# Computational screening of crystals of space group Cmmm by volume per atom

The aim is a volume per atom of 12.3 Å³ (within 0.4 Å³) among 9 crystals of space group Cmmm. MACE-MPA-0 calculations in MACE treat one candidate at a time. The mean atomic mass of each candidate is already known and listed below.

```
candidate,mean atomic mass (u)
Si3PbO8,35
Si3SnO8,28
Na6AgAuO4,42
LaZnNiSi,73
Ni3Pd,71
Sc2TaNbO8,41
Si3GeO8,24
Al3NiRu2,57
LuWO4,70
```

For crystals of space group Cmmm, earlier results show that a higher mean atomic mass mostly goes with a larger volume per atom. This trend guides the choice of the next candidate.

1. The calculation for Si3PbO8 comes first and returns 9.5 Å³.
2. Next is Na6AgAuO4, whose mean atomic mass of 42 u is higher. Its result is 18.6 Å³.
3. The linear estimate for mean atomic mass is about 37 u. Of the remaining candidates, Sc2TaNbO8 (41 u) is nearest and returns 12.2 Å³.

With this, the crystal sought is found after three runs.